Which of these 11 crystals that contain aluminium has a transverse speed of sound of 4.195 km/s, within 0.100 km/s? Each candidate is calculated in turn, with PBEsol in Quantum ESPRESSO. The table gives the mean atomic mass, known for all candidates.

| candidate | structure | mean atomic mass (u) |
|---|---|---|
| Al2GaN3 | I-4m2 | 28 |
| YSc2AlN4 | P2/m | 33 |
| AlGa2As2P | I-4m2 | 58 |
| ScAlN2 | R-3m | 25 |
| AlInCu2O4 | R-3m | 42 |
| AlGaIn2N4 | P-42m | 48 |
| Al3SbAs2 | I-4m2 | 59 |
| AlIn4Sb5 | I-4m2 | 110 |
| GaAl3As4 | P-4m2 | 56 |
| BaAl2C2 | P-3m1 | 43 |
| Al2BN3 | P3m1 | 18 |

Earlier data on crystals that contain aluminium help here. Those with a higher mean atomic mass tend to have a lower transverse speed of sound. So the mean atomic mass points to the next candidate.

For YSc2AlN4, the first candidate, the calculation gives 5.374 km/s. Since the result is too high, the next candidate has a higher mean atomic mass. This is GaAl3As4, with 56 u. Its result: 3.143 km/s. The last two results define a straight line. It meets the target near a mean atomic mass of 45 u. Closest left: BaAl2C2, at 43 u, giving 4.187 km/s. The tolerance is met, so this is the crystal we wanted.